Question: which of 13 crystals of space group P4/mmm that contain rhodium has a volume per atom of 14.426 Å³, within 0.100 Å³? We calculate the volume per atom with PBEsol in VASP, one candidate at a time. Known beforehand, the mean atomic mass of the candidates:

```
candidate  mean atomic mass (u)
TiRh                       75.4
TiRh2W                    109.4
NbRh                       97.9
NiAg2Rh                    94.3
DyIn5Rh                   119.9
AuRh                      149.9
Al2CoRh                    54.0
CuRh                       83.2
Al3Rh2Ru                   64.6
RhRu                      102.0
AgRh                      105.4
VRh                        76.9
TiZnRh2                    79.8
```

The choice is guided by earlier results for crystals of space group P4/mmm that contain rhodium, in which a higher mean atomic mass mostly meant a larger volume per atom.

The first run, for Al2CoRh, gives 12.230 Å³.

Too low. So next a crystal with a higher mean atomic mass: TiRh, whose mean atomic mass is 75.4 u. It gives 14.409 Å³.

This is the crystal that was sought, with a value matching 14.426 Å³.